The question addressed here is which of 11 crystals that contain silicon has a minimum direct gap of 1.326 eV, within 0.100 eV. The minimum direct gap is calculated with revPBE in VASP 6.6.1, one candidate at a time.

The table below gives, for each candidate, the volume per atom from earlier calculations.

| candidate | volume per atom (Å³) |
|---|---|
| Si3SnC4 (Amm2) | 12.025 |
| Si7Ge (P-4m2) | 21.100 |
| SiGe (P3m1) | 22.449 |
| SiGe (R-3m) | 22.464 |
| Si3Ge (P3m1) | 21.514 |
| SiC (wurtzite) | 10.595 |
| MgSiO3 (R3c) | 8.758 |
| SiGe (zinc blende) | 22.464 |
| Si3Ge3N8 (R-3m) | 9.397 |
| SiGe (wurtzite) | 22.441 |
| Si5Ge (Imm2) | 21.236 |

The choice is guided by earlier results for crystals that contain silicon, in which those with a larger volume per atom mostly have a smaller minimum direct gap.

1. A first calculation for SiGe (R-3m) yields 0.361 eV.
2. The result lies below the target. Moving to a smaller volume per atom, the next candidate is Si7Ge, at 21.100 Å³, and it gives 0.751 eV.
3. As the value falls short of the target, the next candidate is chosen with a smaller volume per atom. This is Si3SnC4 (12.025 Å³), which yields 1.340 eV.

The result matches the target of 1.326 eV, so this is the crystal that was looked for.